Finding the pressure that gives AlIn3Cu4O8 (P2/m) a chosen density

The question is at which pressure the density of AlIn3Cu4O8 (P2/m) reaches 6.291 g/cm³, within 0.020 g/cm³. Calculations with PBEsol in VASP 6.6.1 are used to answer it. Runs can be carried out at 0, 2, 4 and 6 GPa, and at no other setting.

Starting at 0 GPa, the calculation returns 6.151 g/cm³. The value so far is too low. It is known that pressure raises the density. The next run therefore uses 2 GPa, which gives 6.240 g/cm³.

Drawing a straight line through the two latest points places the target near 3.1 GPa. The run is made at 4 GPa, the nearest available setting, and gives 6.326 g/cm³. A linear interpolation between the results for 2 GPa and 4 GPa reaches the target of 6.291 g/cm³ at about 3.2 GPa. That point lies between two available settings. Neither of them meets the tolerance. The closest result is 6.326 g/cm³, for 4 GPa.